Among 8 films with (110) faces, we want one whose ionisation energy is 5.3 eV, within 0.1 eV. The ionisation energy comes from PBEsol+D3 calculations in SIESTA 5.4.2, one crystal at a time. We did not relax the structures with the same method. The relaxation was done before, with PBEsol.

Here is the band gap for each candidate, taken from earlier calculations.

```json
[
  {"candidate": "GaN(110)", "crystal structure": "zinc blende", "film": "11.1 Å", "band gap (eV)": 1.6},
  {"candidate": "SiC(110)", "crystal structure": "zinc blende", "film": "9.3 Å, H-capped", "band gap (eV)": 1.9},
  {"candidate": "NaLiAl2Se4(110)", "crystal structure": "C222_1", "film": "13.2 Å", "band gap (eV)": 2.5},
  {"candidate": "Ga2BiSb(110)", "crystal structure": "–", "film": "9 Å, Bi at the surface", "band gap (eV)": 0.4},
  {"candidate": "Ga2SbP(110)", "crystal structure": "–", "film": "9 Å, P at the surface", "band gap (eV)": 0.4},
  {"candidate": "GaSb(110)", "crystal structure": "–", "film": "9 Å, Sb at the surface", "band gap (eV)": 0.6},
  {"candidate": "InAgS2(110)", "crystal structure": "I-42d", "film": "6.2 Å", "band gap (eV)": 1.6},
  {"candidate": "Ga2SbAs(110)", "crystal structure": "–", "film": "9 Å, As at the surface", "band gap (eV)": 0.7}
]
```

For films with (110) faces, earlier results show that a larger band gap mostly goes with a higher ionisation energy. We use this to pick the next candidate. The first candidate is Ga2BiSb(110). The calculation gives 3.9 eV. This falls short. We try SiC(110), with a larger band gap of 1.9 eV. It gives 5.1 eV. Too low. We move to a larger band gap and choose NaLiAl2Se4(110), whose band gap is 2.5 eV. The result is 5.3 eV. NaLiAl2Se4(110) gives 5.3 eV. This meets the target of 5.3 eV. It took three runs.